### Tuning the band gap of CdTe (zinc blende): a search over share of Cd replaced by Zn

The band gap of CdTe (zinc blende) is calculated at several values of share of Cd replaced by Zn with HSE06+D3(BJ) in VASP, until it reaches 2.025 eV to within 0.040 eV. Before these calculations, the structures had been relaxed using PBEsol. The settings open to calculation are limited to 0, 25, 50, 75 and 100 %.

The initial calculation, at 50 %, returns 1.798 eV.

The value is below the target. One run alone does not indicate the direction, so a second is made at 25 %, giving 1.697 eV.

This moved away from the target. A run on the other side, at 75 %, gives 2.013 eV.

This meets the target within the tolerance, so the search is complete after three runs.